Among 12 films with (11-20) faces, we search for an ionisation energy of 5.89 eV, with a tolerance of 0.07 eV. The ionisation energy is calculated for one candidate after another, with PBEsol in GPAW. The following table gives the band gap of every candidate, taken from earlier calculations.

| candidate | crystal structure | film | band gap (eV) |
|---|---|---|---|
| In2AsP(11-20) | R3m | 8.4 Å | 1.1 |
| Zn2BeS3(11-20) | P3m1 | 5.5 Å | 2.3 |
| Al2AsP(11-20) | R3m | 17.7 Å | 0.9 |
| AlIn2P2N(11-20) | P3m1 | 5.8 Å | 0.6 |
| CuCl(11-20) | wurtzite | 3.7 Å | 1.7 |
| MgGeN2(11-20) | P3m1 | 9.6 Å | 0.8 |
| Sr2IN(11-20) | R-3m | 5.9 Å | 0.4 |
| Ga2PN(11-20) | P3m1 | 5.3 Å | 1.0 |
| InAgS2(11-20) | P3m1 | 4.1 Å | 1.9 |
| NaAuSe(11-20) | P6_3/mmc | 6.6 Å | 1.3 |
| VInC2(11-20) | R3m | 10.2 Å | 0.3 |
| LiAlS2(11-20) | P3m1 | 11.3 Å | 2.4 |

I used a trend from earlier results for films with (11-20) faces. In these, a larger band gap mostly comes with a higher ionisation energy.

First we calculate NaAuSe(11-20). It gives 5.16 eV. The result is below the target. The next candidate should have a larger band gap. We choose InAgS2(11-20), at 1.9 eV. It gives 5.88 eV. This is within the tolerance of the target. So this is the crystal we were looking for.